Which of 11 crystals of three elements has a band gap of 4.8 eV, within 0.2 eV? The band gap is calculated for one candidate at a time with HSE06+D3(BJ) in the unnamed code. The table below summarises the mean nearest-neighbour distance for each candidate, taken from earlier calculations.

```
candidate  structure  mean nearest-neighbour distance (Å)
ZnH6C2        P2_1/c                               1.1848
Ga2Se3S2          Cm                               2.3672
NbSO              Pm                               2.1569
CdH6C2        P2_1/c                               1.2056
SiGeS4        I4_1/a                               2.1473
MgH6C2        P2_1/c                               1.2142
AlGaO3        Cmc2_1                               1.8207
C8NCl4           P-1                               1.4488
H5C9Cl           P-1                               1.2062
HfTiO6            Pm                               1.7550
HgH6C2        P2_1/c                               1.2013
```

For crystals of three elements, earlier results suggest that the mean nearest-neighbour distance and the band gap mostly move in opposite directions. Candidates with a larger mean nearest-neighbour distance are therefore expected to have a smaller band gap.

We start with HgH6C2. Its band gap comes out as 5.4 eV.

Because the last result exceeds the target, C8NCl4 is taken next for its larger mean nearest-neighbour distance of 1.4488 Å. Its result is 1.9 eV.

Assuming a linear relation through the last two results, the target corresponds to a mean nearest-neighbour distance of about 1.2437 Å. The remaining candidate closest to this is MgH6C2, with a mean nearest-neighbour distance of 1.2142 Å, and it yields 4.9 eV.

This crystal is the one that was looked for, so the search ends here.